The aim is to find the share of Mo replaced by W at which MoTe2 (single layer) has a lattice parameter a of 3.4563 Å, to within 0.0020 Å. The runs use PBE in GPAW 26.7.0. The choice is limited to 0, 25, 50, 75 and 100 %. Settings in between can't be run.

The first run, at 75 %, gives 3.4843 Å. That is too high. One run alone does not tell which way to go, so the next is at 25 %. It gives 3.4679 Å. That step went the right way but not far enough, so the next run is further on, at 0 %. It gives 3.4553 Å. Good enough. The search is finished. An interpolation between the runs suggests that 3.4563 Å is hit exactly at about 2.0 %.